This search goes through 9 crystals that contain germanium to find a band gap of 2.295 eV within 0.090 eV. The calculations use WC in FLEUR, one candidate at a time. Before these calculations, the structures were relaxed with PBEsol.

The mean atomic mass of each candidate is already known and is listed below.

```
candidate     structure  mean atomic mass (u)
GeO2           I4_1/amd                    35
LiAlGe     half-Heusler                    36
CdGeP2            I-42d                    62
NiGe               Pnma                    66
Si2GeSnO8            Pm                    31
Ge2TeS               Pm                    76
CsGeCl3             R3m                    62
Si5Ge             I-4m2                    36
GeSn3Se4            R3m                    93
```

For crystals that contain germanium, earlier results link the mean atomic mass to the band gap. Those with a higher mean atomic mass mostly have a smaller band gap. The search makes use of this trend.

Candidate 1 is NiGe. Its band gap is 0.000 eV. The value lies below the target. The next choice is Si2GeSnO8, with a lower mean atomic mass of 31 u. It gives 2.297 eV. The result agrees with the target of 2.295 eV within the tolerance. This crystal is the one looked for.